Which of 12 crystals of space group C2/m that contain oxygen reaches a density of 4.875 g/cm³? A deviation of up to 0.200 g/cm³ is accepted. The candidates are calculated one after the other, using PBE in SIESTA 5.4.2.

The candidates and their known mean atomic masses are as follows.

<table>
<tr><th>candidate</th><th>mean atomic mass (u)</th></tr>
<tr><td>Ca2TiPtO6</td><td>41.9</td></tr>
<tr><td>CrPtO2</td><td>69.8</td></tr>
<tr><td>Sr2ZrRuO6</td><td>46.4</td></tr>
<tr><td>Ta2NbWO8</td><td>63.9</td></tr>
<tr><td>Ca2ZrPtO6</td><td>46.2</td></tr>
<tr><td>Cu2P2O7</td><td>27.4</td></tr>
<tr><td>Si3GeO8</td><td>23.7</td></tr>
<tr><td>LiNbO3</td><td>29.6</td></tr>
<tr><td>Ca2HfPtO6</td><td>55.0</td></tr>
<tr><td>Cs2CuAgO2</td><td>78.2</td></tr>
<tr><td>CuCrO2</td><td>36.9</td></tr>
<tr><td>K3GaO3</td><td>33.6</td></tr>
</table>

Earlier results cover crystals of space group C2/m that contain oxygen. Within this group, the density is mostly higher when the mean atomic mass is higher. This trend guides the next choice. Run 1: Ca2HfPtO6. Result: 7.420 g/cm³. The value lies above the target. So the next candidate should have a lower mean atomic mass. K3GaO3 is chosen, at 33.6 u. Its result is 2.986 g/cm³. A straight line through the last two results puts the target at a mean atomic mass of about 42.7 u. Among those left, Ca2TiPtO6 comes nearest, at 41.9 u. It gives 6.021 g/cm³. The target should lie near a mean atomic mass of 38.8 u, by a straight line through the last two results. CuCrO2 has 36.9 u, the nearest value left. The calculation gives 5.558 g/cm³. Outcome: no crystal found. Range expected for the mean atomic mass: 33.6 u to 36.9 u. This range follows from the results so far and the search rule. No untried candidate lies within it. Closest result: 5.558 g/cm³, obtained for CuCrO2. Runs made in total: four runs.